**Search over pressure for a target volume per atom of Sn (diamond)**

The aim was to find the pressure at which the volume per atom of Sn (diamond) reached 31.58 Å³, within 0.10 Å³. Each run was a GFN1-xTB calculation in tblite. Runs were possible only at 0, 2, 4 and 6 GPa.

The first calculation was done at 0 GPa and gave 34.43 Å³. At this point the result was too high. It is known that pressure lowers the volume per atom, so the search moved to 4 GPa. This gave 32.40 Å³. A straight line through the last two runs reached the target at about 5.6 GPa. The nearest available setting was 6 GPa, which gave 31.59 Å³. This met the target: at 6 GPa the value was 31.59 Å³, after three runs in all.